# Finding the shear strain between [0001] and [1-100] that gives SiC (P6_3mc) a chosen mean nearest-neighbour distance

The target is a mean nearest-neighbour distance of 1.8741 Å for SiC (P6_3mc). A deviation of up to 0.0005 Å is acceptable. We change the shear strain between [0001] and [1-100] and calculate with PBEsol in the unnamed code. Only the following settings can be chosen for a run: 0, +1.5, +3 and +4.5 %.

Our starting point is 0 %. There the calculation gives 1.8846 Å. The first run sat at one end of the range of settings, and its result came out too high. That leaves settings on one side only. The next run, at +3 %, gives 1.8776 Å. A linear estimate from the last two runs points to about +4.5 %. We cannot use that exact value. The closest setting is +4.5 %, and it gives 1.8744 Å. This result is within the tolerance. No more runs are needed.